Finding the strain along [1-100] under uniaxial stress that gives NbSi2 (P6_422) a target density

The task was to determine at which strain along [1-100] under uniaxial stress NbSi2 (P6_422) has a density of 5.52 g/cm³ to within 0.01 g/cm³. I answered it with PET-OMat-S runs in UPET. Calculations can be carried out at -1.5, 0, +1.5 and +3 % and at no other setting.

The first run, at +3 %, gave 5.47 g/cm³. The last value was too low. Because stretching a crystal usually lowers its density, I chose +1.5 % for the next run, and it gave 5.52 g/cm³. The result lies within the tolerance of the target, so no further runs are needed.